Screening crystals of space group Pmc2_1 for a target formation energy

Target: a formation energy of -2.2261 eV/atom, within 0.0900 eV/atom, among 12 crystals of space group Pmc2_1. Each candidate is calculated in turn with PBEsol in VASP. From earlier calculations, the mean nearest-neighbour distance of each candidate is:

| candidate | mean nearest-neighbour distance (Å) |
|---|---|
| AuPTeI | 2.64 |
| CoAgSi2 | 2.32 |
| InAlSb2 | 2.70 |
| AlGaAsN | 2.07 |
| Fe2CoNiB4 | 1.95 |
| ZrHfB2 | 2.19 |
| GaNi2As | 2.33 |
| Zn2TeSe | 2.49 |
| Mg3FeSi2O8 | 1.76 |
| TiSiGe | 2.53 |
| CdTiO3 | 1.98 |
| Hg2SeS | 2.58 |

Among crystals of space group Pmc2_1, a larger mean nearest-neighbour distance has mostly gone with a higher formation energy in earlier results, and the search uses this as a guide. Starting with CoAgSi2 gives a formation energy of -0.1963 eV/atom. With the result too high, the search moves to Mg3FeSi2O8, whose mean nearest-neighbour distance is 1.76 Å, a smaller value. It yields -2.6075 eV/atom. A straight line through the last two results puts the target at a mean nearest-neighbour distance of about 1.85 Å. Of the remaining candidates, Fe2CoNiB4 comes nearest (1.95 Å), and it gives -0.4369 eV/atom. Search status: closed without a match. Based on the results so far and the rule guiding the search, the wanted crystal should have a mean nearest-neighbour distance between 1.76 Å and 1.95 Å. None of the untried candidates falls in that range. The closest result was that of Mg3FeSi2O8, at -2.6075 eV/atom.